### A crystal with a given Young's modulus among crystals of space group Pm that contain carbon

Search over 10 crystals of space group Pm that contain carbon for a Young's modulus of 279.3 GPa within 9.0 GPa. Method: GFN1-xTB in tblite, one candidate per run. Earlier calculations give the volume per atom of each candidate:

| candidate | volume per atom (Å³) |
|---|---|
| Si8GeSnC10 | 11.555 |
| Ge8Sn3C | 22.892 |
| Si5Ge3SnC3 | 17.152 |
| Si10GeSn4C | 21.836 |
| TaSi5C6 | 11.711 |
| Si7SnC8 | 11.502 |
| HfSi5C6 | 12.020 |
| TiSi8SnC10 | 11.402 |
| HfTi5C3N3 | 9.806 |
| Si5SnC6 | 11.544 |

The choice is guided by earlier results for crystals of space group Pm that contain carbon: a larger volume per atom mostly means a lower Young's modulus. The first run, for Si5Ge3SnC3, gives 121.2 GPa. The result is too low. HfTi5C3N3, with the smaller volume per atom of 9.806 Å³, follows and gives 304.4 GPa. Linear estimate from the last two results: volume per atom about 10.812 Å³. Closest remaining: TiSi8SnC10 at 11.402 Å³, result 278.8 GPa. The result meets 279.3 GPa within the tolerance, and this crystal is the one looked for.